# Pressure needed for a chosen band gap in ScAl3B2N6 (P3m1)

Target: a band gap of 2.423 eV for ScAl3B2N6 (P3m1), within 0.005 eV. I vary the pressure and calculate with PBEsol, using VASP. I relaxed all crystal structures with PBE before these calculations. The available settings are 0, 4, 8 and 16 GPa, and nothing in between.

Starting point 4 GPa. Result: 2.392 eV.

The result is too low. With only one point I do not know which way to move, so I run 0 GPa: 2.357 eV.

Drawing a straight line through the last two results, I expect the target at about 7.5 GPa. At 8 GPa, the nearest setting, the result is 2.422 eV.

This is close enough to 2.423 eV. The search ends after three runs.